At what share of Ag replaced by Hg is the lattice parameter c of GaAgO2 (R-3m) equal to 18.7942 Å, within 0.0200 Å? PET-OMat-S calculations in UPET 0.3.1 give the answer. The available settings are 0, 7.69, 14.29 and 25 %, and no others can be run.

First run: 7.69 %, result 18.8512 Å. That is too high, and one run does not show which way to go. A second run at 0 % gives 18.8029 Å. Close enough to the target. Search finished after two runs.